The maximum instantaneous d-shell moment of crystals that contain gold and the choice of a crystal

We now seek, among 9 crystals that contain gold, a crystal with a maximum instantaneous d-shell moment of 3.99 μB, allowing 0.10 μB. The maximum instantaneous d-shell moment is obtained with PBEsol+DMFT in w2dynamics for one candidate after another. All crystal structures were first relaxed with a different method, namely PBEsol, and then used in these calculations. The DMFT results are for the paramagnetic state at 600 K. The table below lists the maximum lasting d-shell moment of each candidate, as known from earlier calculations.

```
candidate	max. lasting moment of a d shell (μB)
MnAu2Sn (Heusler)	3.79
MnAu4 (C2/m)	3.88
MnAu5 (Cmmm)	3.90
VAu4 (C2/m)	2.63
AuPd3 (Cmmm)	0.12
MnAlNiAu (Pmmm)	3.27
Co2AuSn (P4/mmm)	0.56
CrAu4 (C2/m)	4.33
NiAu (R-3m)	0.44
```

In earlier results for crystals that contain gold, the crystals whose maximum lasting d-shell moment is larger mostly have a maximum instantaneous d-shell moment that is larger. This trend guides the choice.

Starting with NiAu, we find a maximum instantaneous d-shell moment of 1.02 μB.

The value falls short, so we pick MnAu5, whose maximum lasting d-shell moment is larger at 3.90 μB. It yields 3.97 μB.

Since the result is within the tolerance, the search has found its crystal.